Finding the strain along the line at right angles to a shortest lattice vector under uniaxial stress that gives WMo2SnTe8 (single layer) a wanted film height

Using PBE+D3(BJ) in GPAW, the film height of WMo2SnTe8 (single layer) is calculated at several values of the strain along the line at right angles to a shortest lattice vector under uniaxial stress until it comes to 11.240 Å, within 0.005 Å. Only the following settings can be run: 0, +0.75, +1.5 and +2.25 %.

The first run, at +2.25 %, gives 11.184 Å. Next run: +0.75 %, which gives 11.242 Å. It was chosen because the first run used a setting at one end of the range and gave too low a value, so all remaining candidates lie on one side. With this, the target 11.240 Å is met within the tolerance. The search is complete.